Here the goal is a minimum direct gap of 0.56 eV for CdTe (zinc blende), to within 0.01 eV, by adjusting the shear strain between [001] and [110]. I did the calculations with PBEsol in ABINIT. My runs are limited to 0, +1.5, +3 and +4.5 %, with nothing in between.

First I tried +1.5 %. That gives 0.60 eV. That is too high, and one run doesn't tell me which way to go, so I made a second run at +3 %. It gives 0.56 eV. That is within the tolerance, so I stopped there.